Calculations with HSE03 in VASP are used to determine the biaxial strain in the (0001) plane at which the band gap of AlIn3O6 (R3) equals 2.690 eV, within a tolerance of 0.020 eV. The crystal structures had been relaxed with PBE before these calculations. Only the settings -1.6, -0.8, 0, +0.8 and +1.6 % can be used in the calculations.

At 0 %, the calculation yields 2.901 eV.

Too high so far. To find out which way the value moves, we try +0.8 % and obtain 2.804 eV.

A linear estimate from the last two runs places the target near +1.74 %. We therefore run at +1.6 %, the closest setting available, and obtain 2.700 eV.

Since this is within the tolerance, the search is complete.